## Biaxial strain in the (100) plane and the volume per atom of Zr2Ti2CoPt (C2/m)

Problem: determine the biaxial strain in the (100) plane that gives Zr2Ti2CoPt (C2/m) a volume per atom of 16.19 Å³ ± 0.03 Å³. Method: PBEsol, as run in VASP. The admissible settings are -2, -1, 0, +1 and +2 %, and no values between them are computed.

We begin at 0 %, which yields 16.52 Å³. So far the value is too high. It is known that stretching a crystal usually gives it more volume. The search therefore moves to −1 %, with the result 16.36 Å³. A straight line through the last two points puts the target near −2.1 %. We run at −2 %, the nearest available setting, and obtain 16.20 Å³. Since this value is within the tolerance, no further run is needed. In total, the search took three runs.

For reference, the runs described so far are listed below in chronological order.

\begin{tabular}{lr}
\hline
strain (\%) & volume per atom (Å³) \\
\hline
0 & 16.52 \\
-1 & 16.36 \\
-2 & 16.20 \\
\hline
\end{tabular}